Finding the right biaxial strain in the (001) plane for a chosen strain normal to the plane in Zn2CdS3 (I-4m2)

The goal is a strain normal to the plane of −2.14 % for Zn2CdS3 (I-4m2), give or take 0.20 %. The question is what biaxial strain in the (001) plane gets there. We use Stillinger-Weber calculations in LAMMPS to find out. Runs were possible at a fixed set of settings only. These were -2, -1, +1 and +2 %.

We start at −1 %. The result is 1.05 %. The search tries +2 % next and gets −2.10 %. The reason for this choice is simple. The value was too high, and a crystal that is stretched in a plane usually gets thinner across it. The value is within the tolerance. No further runs are needed.